The aim is to find the share of Se replaced by S at which the lattice parameter c of Sb2Se3 (Pnma) reaches 10.925 Å, within 0.004 Å. Calculations with PBE+D3(BJ) in VASP answer this. The calculations are available only at the following settings: 0, 33.3, 66.7, 91.7 and 100 %.

A first calculation is made at 66.7 %. It yields 10.981 Å.

This value is too high. A single run does not show which way to go, so a second run is made at 91.7 %. It gives 10.934 Å.

A straight line through the last two runs reaches the target at about 96.5 %. The nearest available setting is 100 %, which gives 10.913 Å.

The settings 91.7 % and 100 % are adjacent in the available range. The target, 10.925 Å, falls between their results. Neither result is within the tolerance, so no setting meets the target. The nearest result comes from 91.7 % and is 10.934 Å. Linear interpolation between the two places the target at about 95.3 %.

The table below lists every run described above, in the order in which it was made.

```
share replaced (%)   c (Å)
66.7                10.981
91.7                10.934
100                 10.913
```